The formation energy should be -1.566 eV/atom, within 0.090 eV/atom. Candidates: 10 crystals that contain caesium, calculated in turn with MS2 in VASP.

Earlier calculations give the volume per atom of each candidate:

```
candidate	structure	volume per atom (Å³)
CsLuC2O6	C2/c	15.1
Cs2PtSi2	P-3m1	44.4
CsCdCl3	cubic perovskite	29.2
CsRbNa2Be2F8	P3	17.1
CsCdBr3	cubic perovskite	34.1
CsSnIBrCl	Pmmm	40.6
Cs2Y2S3O	Pm	26.8
Cs2PbSe3	C2/m	42.3
CsYS2	R-3m	29.0
Cs2PtC2	P-3m1	29.1
```

For crystals that contain caesium, earlier results link volume per atom and formation energy: where the volume per atom is larger, the formation energy is mostly higher as well. This sets the order of the search.

First candidate: CsSnIBrCl, formation energy -1.291 eV/atom.

Above target. Next is CsCdCl3, with a smaller volume per atom of 29.2 Å³: -1.573 eV/atom.

This crystal meets the target within the tolerance. The search stops here.